Which of 11 crystals that contain yttrium has a volume per atom of 12.27 Å³, within 0.40 Å³, is settled here by calculating the candidates one after another with SevenNet-l3i5 in SevenNet.

The following table gives the known mean atomic mass of every candidate.

| candidate | mean atomic mass (u) |
|---|---|
| YSc3AlInP6 (Pmm2) | 45.95 |
| YIn2BiO6 (P-3m1) | 62.35 |
| YTaO4 (P-4m2) | 55.64 |
| YGaN2 (P-4m2) | 46.66 |
| YCN (C2/m) | 38.31 |
| Y2ScAlO6 (R3) | 34.57 |
| NaYSi2O6 (P4/mmm) | 26.41 |
| YNbPb2O6 (Fm-3m) | 69.22 |
| Y2Zn4CoPb4 (Pmm2) | 120.64 |
| Y2NiPtSb2 (P-4m2) | 112.52 |
| Y2Sc2GaN5 (R3m) | 40.75 |

As earlier results for crystals that contain yttrium show, those with a higher mean atomic mass tend to have a larger volume per atom, which serves as a guide in choosing candidates.

With YIn2BiO6 as the first candidate, the result is 15.17 Å³. To bring the value down, the next candidate is Y2Sc2GaN5, whose mean atomic mass is lower at 40.75 u. The result is 12.49 Å³. Y2Sc2GaN5 meets the target with 12.49 Å³, after two runs.